One of 8 crystals of space group C2/m is wanted whose degree of spin polarisation near the Fermi level is 14 % within 2 %. The degree of spin polarisation near the Fermi level comes from LDA runs in VASP, one crystal per run. For all candidates, the mean atomic mass is known in advance:

| candidate | mean atomic mass (u) |
|---|---|
| Ni5Pd2 | 72.3 |
| CoNi2Pd3 | 82.6 |
| MnCoNi2 | 57.8 |
| FeCoNi2 | 58.0 |
| Co3Pd4 | 86.1 |
| Fe7Ni | 56.2 |
| FeHgPd2O4 | 66.7 |
| Ni6Pt | 78.2 |

Among crystals of space group C2/m, a higher mean atomic mass has mostly gone with a higher degree of spin polarisation near the Fermi level in earlier results, and the search uses this.

We start with Co3Pd4 and obtain 70 %. Above the target. Next is Fe7Ni, whose mean atomic mass is lower at 56.2 u, with a result of 9 %. From the last two results, a linear estimate puts the target near a mean atomic mass of 58.7 u. The next candidate is therefore FeCoNi2, with 58.0 u. It gives 47 %. Since that is too high, MnCoNi2, with a lower mean atomic mass of 57.8 u, is next. Result: 17 %. The search for the target of 14 % ends without a result. Based on the results and the guiding rule, the mean atomic mass should be between 56.2 u and 57.8 u. None of the untried candidates has a value there. The best result was 17 %, for MnCoNi2.